### A target electron affinity among films that contain arsenic

This search looks through 13 films that contain arsenic for an electron affinity of 4.682 eV, within 0.050 eV. I ran HSE06 calculations in VASP 6.6.1 for one candidate after another. All structures used here had first been relaxed with PBE.

I start from the band gap of the candidates, which earlier calculations have already determined. The values are listed below.

| candidate | crystal structure | film | band gap (eV) |
|---|---|---|---|
| Ga3As2P(010) | Imm2 | 6.0 Å | 1.138 |
| Al3GaAs3P(11-20) | R3m | 10.0 Å | 1.520 |
| AlBSbAs(11-20) | R3m | 3.9 Å | 1.960 |
| K2PdAs2(100) | Cmcm | 13.2 Å | 1.062 |
| Cd2AsCl(11-20) | P3m1 | 4.5 Å | 2.503 |
| AlIn2As3(11-20) | P3m1 | 4.3 Å | 2.346 |
| GaInSbAs(11-20) | P3m1 | 8.7 Å | 1.541 |
| Al3SbAsP(010) | Imm2 | 6.2 Å | 0.446 |
| GaAlAs2(11-20) | R3m | 6.1 Å | 0.922 |
| Al4AsP3(11-20) | R3m | 9.8 Å | 1.615 |
| Al5SbAsP3(100) | – | 8 Å, Sb at the surface | 1.901 |
| Ga2InAs3(100) | I-4m2 | 10.4 Å | 1.363 |
| In2AsP(11-20) | R3m | 6.4 Å | 1.175 |

To choose among the candidates, I rely on earlier results for films that contain arsenic, which show that those with a larger band gap mostly have a smaller electron affinity.

1. My first calculation was for Al3SbAsP(010). It gave 4.907 eV.
2. To bring the value down, I picked K2PdAs2(100), with a larger band gap (1.062 eV), and got 2.152 eV.
3. Since the value falls short of the target, I took GaAlAs2(11-20), whose band gap is smaller at 0.922 eV. The result was 4.687 eV.

That matches the target of 4.682 eV within the tolerance, so this is the crystal I was after.